The question here is which volume per atom brings the band gap of CsCl (CsCl type) to 4.41 eV, within 0.20 eV. I ran LDA in VASP to find it. The available runs cover 31.267, 35.044, 35.397, 35.398, 35.496 and 43.244 Å³ and nothing in between.

The first run, at 35.496 Å³, gives 4.79 eV. Since the result is too high and one point gives no direction, I add a run at 43.244 Å³. It gives 4.01 eV. Neither 35.496 Å³ nor 43.244 Å³ gives a result within the tolerance, although these neighbouring settings bracket the target of 4.41 eV. 35.496 Å³ is the closer of the two, with 4.79 eV. If the value changes linearly between them, the target lies at about 39.271 Å³.